The target is a maximum zone-centre phonon frequency without LO shift of 329.55 cm⁻¹ for Ti (hcp), to within 2.00 cm⁻¹. Runs with EAM in LAMMPS 22 Jul 2025 at different values of the biaxial strain in the (10-10) plane are used to locate it. We were able to run the calculations at -2.4, -1.2, 0, +1.2 and +2.4 %, and at no other settings.

At 0 %, the starting point, the result is 316.59 cm⁻¹.
This is too low, and a single run does not show which way to go. A second run at −1.2 % gives 328.86 cm⁻¹.
Since this matches the target of 329.55 cm⁻¹ within the tolerance, no further runs are needed.